**Using biaxial strain in the (001) plane to adjust the band gap of Ti3SiO8 (C2/m)**

Calculations with PBE in Quantum ESPRESSO are used to answer one question: at which biaxial strain in the (001) plane does Ti3SiO8 (C2/m) reach a band gap of 1.478 eV, within 0.010 eV? Only a fixed set of settings can be run: -0.8, 0, +0.8 and +1.6 %.

Our first run is at 0 %. It yields 1.505 eV.

That is too high. One run does not show which way to go, so a second run follows at +0.8 %. It gives 1.449 eV. The search ends without a match. The results for 0 % and +0.8 % bracket 1.478 eV, yet neither falls within the tolerance. We keep 0 % as the closest, at 1.505 eV. A linear estimate places the target near +0.39 %.